To see where the mean nearest-neighbour distance of LiNbO2 (P6_3/mmc) comes to 2.098 Å within 0.002 Å, I varied the strain along [0001] under uniaxial stress and calculated each case with PBEsol in Quantum ESPRESSO. Runs are possible only at -3.6, -2.4, -1.2 and 0 %.

Starting at 0 %, I got a value of 2.109 Å. The last result was too high, and since stretching a crystal usually moves its atoms apart, -1.2 % was the sensible next setting. That run gave 2.097 Å. This meets the target of 2.098 Å within the tolerance, and I ended the search after two runs.